Searching among crystals that contain zirconium for a set value of maximum zone-centre phonon frequency without LO shift

We look for a crystal among 15 crystals that contain zirconium whose maximum zone-centre phonon frequency without LO shift is 784.1 cm⁻¹, to within 10.0 cm⁻¹. Each candidate is calculated in turn, using MACE-MPA-0+D3(BJ) in MACE.

Earlier calculations give the mean nearest-neighbour distance for every candidate. The following table lists them.

| candidate | mean nearest-neighbour distance (Å) |
|---|---|
| ZrPbBi2O6 (R3) | 2.214 |
| BaSr2Zr3O9 (P4/mmm) | 2.262 |
| ZrHfTiSiS8 (I-4) | 2.295 |
| Zr3HfO8 (Pm) | 2.110 |
| ZrHfSn2O8 (Cmm2) | 2.082 |
| MgZrHfPbO6 (I-4) | 2.150 |
| Zr3Hf3Ge2O16 (C2) | 1.950 |
| Y2ZrHgO6 (P2_1/c) | 2.119 |
| Mg2ZrSiO6 (Pmm2) | 1.854 |
| Zr2Hf4SiGeO16 (P-4m2) | 1.874 |
| ZrHfGe2O8 (Cmm2) | 1.942 |
| SrCaZr2O6 (P4mm) | 2.136 |
| Zr3HfO8 (C222) | 2.082 |
| Zr3Ge3N8 (Imm2) | 1.962 |
| ZrSi2SnO8 (P3m1) | 1.746 |

The choice of candidates follows a trend seen in earlier results for crystals that contain zirconium. In these, a larger mean nearest-neighbour distance usually comes with a lower maximum zone-centre phonon frequency without LO shift.

1. The search begins with Zr3Hf3Ge2O16, which gives a maximum zone-centre phonon frequency without LO shift of 751.6 cm⁻¹.
2. The result falls short of the target. So we choose ZrHfGe2O8, whose mean nearest-neighbour distance is smaller at 1.942 Å. Its result is 785.1 cm⁻¹.

This crystal meets the requirement. The search ends after two runs.